The aim of this numerical experiment is to find the strain along [001] under uniaxial stress at which the volume per atom of ZrGeO4 (I4_1/a) reaches 10.536 Å³, within 0.008 Å³, using rigid-ion Morse calculations in LAMMPS. Within the present set of calculations, the setting can take only the values 0, +0.75, +1.5 and +2.25 %, and values in between are not accessible.

The search opens with a run at +1.5 %, which gives 10.640 Å³.

As the current result is too high and stretching a crystal usually gives it more volume, the search continues on the side this indicates, with +0.75 %. That run gives 10.587 Å³.

The linear estimate from the last two runs places the target at roughly +0.03 %, so the next run is made at 0 %, the nearest setting available. It gives 10.536 Å³.

This lies within the tolerance around the target of 10.536 Å³, so the search ends here after three runs.